Search over share of Te replaced by S for a chosen volume per atom of CdCu2SnTe4 (I-42m)

The target was a volume per atom of 28.480 Å³ for CdCu2SnTe4 (I-42m), within 0.400 Å³, reached by varying the share of Te replaced by S. The calculations used PBEsol in the unnamed plane-wave code. Runs were possible only at 0, 12.5, 50, 75 and 100 %.

Run 1 was made at 75 % and gave 22.652 Å³. Too low, but one point did not fix the direction. A second run at 12.5 % gave 28.218 Å³. This was close enough to 28.480 Å³ to end the search. In total it took two runs.